For MgTe (wurtzite), which share of Te replaced by Se gives a density of 3.813 g/cm³, within 0.030 g/cm³? Each run is an LDA calculation in Quantum ESPRESSO. The set of possible settings is fixed. It consists of 0, 25, 50, 75 and 100 %.

First run: 75 %, giving 3.558 g/cm³. A second run is needed to find the direction, since the value is too low. At 50 % it gives 3.701 g/cm³. Draw a straight line through the last two results. It meets the target at roughly 30 %. Next run: 25 %, giving 3.815 g/cm³. This lies within the tolerance. The search ends.